We seek the biaxial strain in the (100) plane at which Si2GeN4 (Pm) has a minimum direct gap of 3.32 eV, within 0.01 eV. The answer comes from PBEsol calculations in VASP. The geometries come from an earlier relaxation with PBE. The calculations can be done at -1.5, -0.75, 0, +0.75 and +1.5 % only.

At 0 %, the first run yields 3.49 eV. This is too high. One run does not show which way to go. So a second run is made at +0.75 %. It gives 3.41 eV. A straight line through the last two runs reaches the target at about +1.59 %. The nearest available setting is +1.5 %. It gives 3.32 eV. The run at +1.5 % gives 3.32 eV, close enough to 3.32 eV. In total, three runs were needed.